The task is to find the share of Zn replaced by Cd at which the lattice parameter c of MgZnO2 (Pm) reaches 8.6315 Å, to within 0.0300 Å. Calculations with BLYP in VASP are used to answer it. Only the settings 0, 33.3, 66.7 and 100 % are available for calculation.

The initial run was made at 33.3 % and gave 8.2433 Å. The value is below the target. With only one point the direction is unknown, so we tried 0 %, which gives 8.0406 Å.

A straight line through the last two runs reaches the target at about 97 %. The nearest available setting is 100 %, which gives 8.6183 Å. This is within tolerance of the target, so the search ends after three runs.